Which strain along [0001] under uniaxial stress brings the maximum zone-centre phonon frequency without LO shift of Hg2TeS (P3m1) to 235.71 cm⁻¹? We accept anything within 0.60 cm⁻¹. To find out, we run PBEsol in GPAW. Nothing between the listed points is computed. The available settings are -2, -1, 0, +1 and +2 %.

We start at 0 %. The result is 239.65 cm⁻¹. We are above the target. To learn which way to move, we run at −1 %. The result is 241.91 cm⁻¹. From a straight line through the last two runs, the target sits at roughly +1.7 %. Running at +2 %, the closest option, gives 233.98 cm⁻¹. The last two runs define a straight line. That line reaches the target around +1.3 %. So we go to +1 %, which gives 236.82 cm⁻¹. We have bracketed 235.71 cm⁻¹ between +1 % and +2 %. There is no setting between these two. Neither result is close enough. The best we have is +1 %, at 236.82 cm⁻¹. Interpolating linearly, the target would sit at about +1.4 %.